**Matching a target band gap among crystals that contain gallium**

Which of 11 crystals that contain gallium has a band gap of 2.1 eV, within 0.1 eV? The band gap is calculated with r2SCAN in GPAW, one candidate at a time.

Here is the mean nearest-neighbour distance for each candidate, taken from earlier calculations.

| candidate | structure | mean nearest-neighbour distance (Å) |
|---|---|---|
| Al2GaN3 | P3m1 | 1.9013 |
| AlGa5N6 | P31m | 1.9321 |
| KMg2Ga | F-43m | 3.2263 |
| YGa5N6 | P3m1 | 1.9874 |
| Zr10AlGaPb6 | P-31m | 2.8903 |
| Ca2GaCuTe4 | I-42m | 2.7525 |
| Ga2AgAsSe2 | I-4m2 | 2.4816 |
| GaAlN2 | P3m1 | 1.9111 |
| Nb6GaPt | Pm-3 | 2.6363 |
| GaIn2SbAs2 | I-4m2 | 2.6074 |
| Ga3InSb3As | P3m1 | 2.6102 |

The choice is guided by a trend seen earlier for crystals that contain gallium: those with a larger mean nearest-neighbour distance tend to have a smaller band gap. The search opens with KMg2Ga, and the result is 0.0 eV. That is too low, so a crystal with a smaller mean nearest-neighbour distance is next: GaIn2SbAs2, whose mean nearest-neighbour distance is 2.6074 Å. It gives 0.0 eV. Below target. Next is YGa5N6, chosen for its smaller mean nearest-neighbour distance (1.9874 Å), and it gives 2.1 eV. This crystal meets the target, so the search is done.